Which biaxial strain in the (10-10) plane yields a density of 4.418 g/cm³ (within 0.004 g/cm³) for MgCdSe2 (R3m)? We answer with r2SCAN calculations in the unnamed plane-wave code. The set of possible settings consists of -1, -0.5, 0, +0.5 and +1 % and nothing in between.

The search begins at 0 %, which gives 4.441 g/cm³. We know that stretching a crystal usually lowers its density. With the current value too high, this points to +1 %, which yields 4.399 g/cm³. Through the last two results, a straight line hits the target near +0.55 %. At +0.5 %, the nearest setting we can use, we get 4.420 g/cm³. With this run the target 4.418 g/cm³ is met within the tolerance. The search is complete after three runs.